To find which of 12 films that contain fluorine reaches an ionisation energy of 5.836 eV within 0.200 eV, the ionisation energy is calculated for one candidate after another with PBE in Quantum ESPRESSO. From earlier calculations, the band gap values are as follows.

```
candidate	crystal structure	film	band gap (eV)
BaSrF4(11-20)	R-3m	8.6 Å	5.47
PbF2(001)	Pnma	7.8 Å	4.42
LuF3(11-20)	P-3m1	3.9 Å	7.58
K2PtF6(10-10)	P-3m1	20.4 Å	2.46
SrF2(111)	fluorite	16.9 Å	6.38
BaF2(111)	fluorite	18.0 Å	6.11
Cs4RbF5(010)	C2/m	6.4 Å	3.88
SrAgSeF(100)	P4/nmm	4.2 Å	1.06
RbF(001)	rock salt	17.2 Å	4.87
Si4F(111)	–	13 Å, H-capped, F at the surface	0.85
CsSbF6(11-20)	R-3	4.1 Å	5.33
AlFeF5(100)	Immm	3.6 Å	0.55
```

Among films that contain fluorine, a larger band gap mostly goes with a higher ionisation energy, according to earlier results. The search uses this. For CsSbF6(11-20), the first candidate, the ionisation energy comes out as 9.288 eV. The value is above the target, so AlFeF5(100) comes next. Its band gap, 0.55 eV, is smaller, and its result is 5.351 eV. Linear estimate: band gap about 1.14 eV. Nearest remaining candidate: SrAgSeF(100), at 1.06 eV. Result: 4.436 eV. SrAgSeF(100) does not follow the rule of thumb: its result moved away from the target. Other factors besides band gap play a part. To bring the value up, K2PtF6(10-10) is taken next, with a larger band gap of 2.46 eV. It gives 5.807 eV. The target value 5.836 eV is met by this crystal, and the search stops.